Suppose we need the maximum gap near the Fermi level of Cu2O (Pn-3m) to be 0.387 eV, to within 0.001 eV. At which share of Cu replaced by Mg does that happen? Calculations with PBE+D3(BJ) in CP2K 2026.2 can tell us. Before these calculations, the crystal structures had been relaxed with PBE. Before you choose, check which settings are available. The calculations exist only for 0, 6.25, 12.5 and 25 %.

Starting at 12.5 %, the result is 0.403 eV. Too high so far. One run is not enough to tell the direction, so the next calculation is at 25 %, giving 0.469 eV. The last step went the wrong way, so the next run is on the other side, at 6.25 %. It gives 0.390 eV. That moved toward the target but fell short. The next run is at 0 %, further along, and gives 0.387 eV. That is within the tolerance of the target, so the search is finished.